Setting the strain along [11-20] under uniaxial stress for a target density in Bi2Te2S (R-3m)

At which strain along [11-20] under uniaxial stress does the density of Bi2Te2S (R-3m) reach 7.78 g/cm³, to within 0.01 g/cm³? Calculations with LDA in SIESTA answer the question. The available runs cover -3, -2, -1 and 0 % and nothing in between.

Starting from -3 %, the calculation gives 7.83 g/cm³. The value so far is too high. Since stretching a crystal usually lowers its density, the next setting to try is -2 %, which gives 7.81 g/cm³. That step went the right way but not far enough, so the next run goes further, to -1 %. It gives 7.78 g/cm³. This result falls inside the tolerance, and the search stops here.